### Screening of crystals of space group R32 for a given minimum direct gap

Which of 15 crystals of space group R32 has a minimum direct gap of 3.018 eV, within 0.100 eV? Minimum direct gap is calculated for one candidate at a time with PBEsol in VASP. Earlier calculations give the following formation energy for each candidate.

```
candidate  formation energy (eV/atom)
MgHfAl2O6                     -3.0962
BaTiAl2O6                     -2.7883
KZn2BO3F2                     -2.1754
SnPbO3                        -1.4028
SrSc2B2O7                     -3.0250
ScFeO3                        -2.3475
Lu2YAlO6                      -3.3477
Sc2SnPbO6                     -2.3752
LiTa2AgO6                     -2.3956
InFeO3                        -1.3466
GaFeO3                        -1.5173
LaAl2BO6                      -2.7009
SrAl2B2O7                     -2.9085
KCd2BO3F2                     -1.9294
MgZrAl2O6                     -3.0871
```

In earlier results for crystals of space group R32, formation energy and minimum direct gap mostly move in opposite directions: a higher formation energy means a smaller minimum direct gap. This informs which candidate is tried.

SnPbO3 is calculated first. Result: 1.403 eV. Too low. Next candidate with a lower formation energy: ScFeO3 (-2.3475 eV/atom), result 0.924 eV. With ScFeO3, the search moved away from the target, showing that formation energy is not all that counts. Since the value is below the target, Lu2YAlO6 is chosen for its lower formation energy (-3.3477 eV/atom). Result: 3.148 eV. Fitting a straight line to the last two points gives a formation energy of about -3.2892 eV/atom. MgHfAl2O6, at -3.0962 eV/atom, is the nearest match left. It yields 3.787 eV. For MgHfAl2O6, the deviation from the target increased despite the trend in formation energy. The rule of thumb does not hold in every case. Since the value is above the target, LaAl2BO6 is chosen for its higher formation energy (-2.7009 eV/atom). Result: 3.089 eV. This is the crystal being searched for, and the search ends.